A crystal with a substitution energy of 6.2 eV, to within 0.1 eV, is to be found among 11 point defects in crystals that contain molybdenum. Each candidate is calculated in turn with PET-OMAD-S+D3(BJ) in UPET 0.3.1.

For each candidate, the change in volume per atom had already been calculated. These values are collected in the table below.

```
candidate  crystal structure                                                                defect  change in volume (%)
WMoSe4                 P-6m2                                             S-doped, cell of 24 atoms                -0.704
MoSeS                  P-6m2                                            Te-doped, cell of 24 atoms                 3.081
Mo2SeS3                 P3m1                                             P-doped, cell of 24 atoms                -0.249
CdMoTeO6             P-42_1m                                            Zn-doped, cell of 36 atoms                -1.671
WMo3S8                  Pmm2                                            As-doped, cell of 24 atoms                 0.599
WMoTe2Se2               P3m1                                            Sb-doped, cell of 24 atoms                 0.958
W3MoS8                  Imm2                                            Re-doped, cell of 24 atoms                -0.596
WMoS4                  P-6m2                                            Bi-doped, cell of 24 atoms                 4.982
Mo2TeSe3                P3m1  Sb-doped, −1.5% biaxial strain in the (0001) plane, cell of 54 atoms                 0.245
MoTeSe                 P-3m1                                            Bi-doped, cell of 24 atoms                 1.683
WMoSeS3                   Pm                                            Br-doped, cell of 24 atoms                 0.204
```

Among point defects in crystals that contain molybdenum, a larger change in volume per atom has mostly been found together with a higher substitution energy in earlier results, and the selection was guided accordingly.

The search begins with S-doped WMoSe4, which gives -0.7 eV. A crystal with a larger change in volume per atom is required, as the last value is too low. Bi-doped WMoS4, whose change in volume per atom is 4.982 %, yields 6.3 eV. The target 6.2 eV is thereby met, so this crystal was taken as the one looked for.